The goal was to find, among 14 crystals that contain germanium, a crystal with an effective hole mass of 1.753 mₑ, give or take 0.070 mₑ. Candidates were calculated one by one with PBEsol in GPAW 26.7.0. Earlier calculations had already given the band gap of each candidate, as listed below.

| candidate | band gap (eV) |
|---|---|
| Si2GeSnO8 (P3m1) | 3.1 |
| Ge3CO8 (Cmmm) | 0.7 |
| Si3Ge7 (Imm2) | 0.4 |
| CdGeO3 (R-3c) | 1.1 |
| GeC (wurtzite) | 2.3 |
| GeSnF4 (C222_1) | 3.4 |
| Ga4Ge2SeS (I-4) | 0.5 |
| Hf3Si2GeSn2O16 (Pmm2) | 2.2 |
| SiGeSn2N4 (Cm) | 0.6 |
| MgGeAsP (P-4) | 1.2 |
| Ge3SnSe8 (P-4) | 1.3 |
| SiGe2SnO8 (Cmmm) | 1.8 |
| Si9Ge (Imm2) | 0.4 |
| Zn4SiGeO8 (P3m1) | 1.9 |

The choice of candidates drew on a pattern seen earlier in crystals that contain germanium: where the band gap was larger, the effective hole mass was mostly larger as well.

1. SiGe2SnO8 was calculated first. Its effective hole mass came to 1.389 mₑ.
2. The value was too low, pointing to a larger band gap. The next candidate, GeC with 2.3 eV, gave 0.463 mₑ.
3. The result for GeC moved away from the target, against the rule of thumb, so the band gap was not all that counted. The search went on. With the result too low, the next pick was GeSnF4, whose band gap was larger at 3.4 eV. It gave 1.756 mₑ.

The match was close enough to 1.753 mₑ, and the search among the crystals ended with this one.